The question: which of 13 crystals that contain indium has a minimum direct gap of 2.601 eV, within 0.090 eV? The minimum direct gap is calculated with LDA in Quantum ESPRESSO, for one candidate at a time. The structures were relaxed beforehand with PBEsol.

The mean atomic mass of each candidate is known in advance. Here it is.

| candidate | structure | mean atomic mass (u) |
|---|---|---|
| Al2Ga2InSb5 | Imm2 | 91.70 |
| Al2GaInN4 | I-42m | 36.82 |
| AlGaInN3 | P3m1 | 42.26 |
| Al2Ga3InN6 | P3m1 | 38.50 |
| RbHf2InO6 | P4/mmm | 65.33 |
| GaInO3 | P6_3/mmc | 46.51 |
| InTlS2 | I4/mcm | 95.83 |
| Y2GaInO6 | P-6m2 | 45.83 |
| YInN2 | P-4m2 | 57.94 |
| ScInO3 | Cm | 41.55 |
| AlInO3 | P6_3/mmc | 37.96 |
| Al3InO6 | R3 | 29.18 |
| Sr3TaIn3Si2O14 | P321 | 46.45 |

Earlier results for crystals that contain indium show a pattern. Those with a higher mean atomic mass mostly have a smaller minimum direct gap. This guides our choice.

RbHf2InO6 comes first. Its minimum direct gap is 1.554 eV.

A lower mean atomic mass should bring the value up. So we try Y2GaInO6, at 45.83 u. The result is 2.602 eV.

That matches 2.601 eV. The search ends after two runs.